We want the biaxial strain in the (001) plane at which Ge (diamond) has a volume per atom of 22.875 Å³, with a tolerance of 0.030 Å³. Each run is a PBEsol calculation in GPAW. For this question, the set of allowed settings is fixed: -1, -0.5, 0, +0.5 and +1 %.

At 0 %, the first run gives 23.002 Å³.

The next run uses −1 % and gives 22.717 Å³. This choice follows from two facts: the value so far is too high, and stretching a crystal usually gives it more volume.

A linear estimate from the last two runs puts the target near −0.45 %. We use the closest available setting, −0.5 %. It gives 22.861 Å³.

This result is within the tolerance, and the search ends after three runs.